## Search of crystals of three elements for a given formation energy

Target: a formation energy of −0.96 eV/atom within 0.05 eV/atom, among 11 crystals of three elements. Each candidate is calculated in turn with PBE in VASP 6.6.1.

The mean nearest-neighbour distance of each candidate is known from earlier calculations:

```
candidate           mean nearest-neighbour distance (Å)
SrHgBi (P6_3/mmc)                                  3.27
VCo2Pb (Heusler)                                   2.65
Al5InAs6 (P31m)                                    2.49
Fe5CoTe6 (P-3m1)                                   2.60
ZnGaCu2 (P4/mmm)                                   2.62
LiNbO3 (R3m)                                       1.90
Ta3V8W (R3m)                                       2.64
Ga2InN3 (P3m1)                                     1.99
Mg3B2S6 (Pnnm)                                     2.03
TaAl2W (P3m1)                                      2.81
FeSb2O4 (P4_2/mbc)                                 2.01
```

Among crystals of three elements, those with a larger mean nearest-neighbour distance have mostly had a higher formation energy in earlier results, and the choice of candidates follows this. The search starts with LiNbO3, whose formation energy comes out as −2.54 eV/atom. Too low. Next is TaAl2W, whose mean nearest-neighbour distance is larger at 2.81 Å, giving 0.08 eV/atom. The last two results, joined by a straight line, reach the target at a mean nearest-neighbour distance of about 2.45 Å. Of the remaining crystals, Al5InAs6 with 2.49 Å is closest. It gives −0.44 eV/atom. By a straight line through the last two results, the target lies at a mean nearest-neighbour distance of about 2.17 Å. Mg3B2S6 (2.03 Å) is nearest and yields −0.93 eV/atom. The value falls inside the tolerance, so the search stops with this crystal.